# Finding the biaxial strain in the (0001) plane at which VWS4 (P-6m2) reaches a target mean nearest-neighbour distance

This part of the report searches for the biaxial strain in the (0001) plane that gives VWS4 (P-6m2) a mean nearest-neighbour distance of 2.3720 Å, within 0.0007 Å, based on calculations with PBE+D3(BJ) in the unnamed plane-wave code. Only the settings -1, -0.5, 0, +0.5 and +1 % were available for the runs.

A first run was made at +0.5 % and gave 2.3779 Å.

It is known that stretching a crystal usually moves its atoms apart. As the current value was too high, this pointed towards −0.5 %, and that run returned 2.3704 Å.

As the target is somewhere between the results at −0.5 % and +0.5 %, a run at 0 %, between the two, was made next, and the result is 2.3738 Å.

Neither −0.5 % nor 0 % meets the tolerance, although the target of 2.3720 Å lies between their results and the two settings are neighbours. The closest result is 2.3704 Å, from −0.5 %. Drawing a straight line between both results gives about −0.26 % for the target.